Which of the crystals of space group R32 had the wanted density

To find which of 11 crystals of space group R32 reached a density of 8.319 g/cm³, within 0.200 g/cm³, candidates were calculated singly with PBEsol in Quantum ESPRESSO.

The mean atomic mass was already known for every candidate, as the table below lists.

```
candidate   mean atomic mass (u)
CaHfAl2O6                   36.9
BaHfAl2O6                   46.6
ScIn3O6                     48.5
NaLiNb2S6                   40.8
RbLiTa2O6                   55.0
BaZrAl2O6                   37.9
BeCd5                       95.2
YSc3B4O12                   23.0
CaTiAl2O6                   23.8
SrHfAl2O6                   41.6
CsBe2BO3F2                  27.5
```

For crystals of space group R32, earlier results suggested that a higher mean atomic mass usually meant a higher density, so the search followed that lead.

The search began with CsBe2BO3F2, which gave 3.374 g/cm³. Since the value was below the target, BeCd5 was tried next, with a higher mean atomic mass of 95.2 u. The result was 8.345 g/cm³. The search stopped at BeCd5, whose value of 8.345 g/cm³ met the target. It had taken two runs.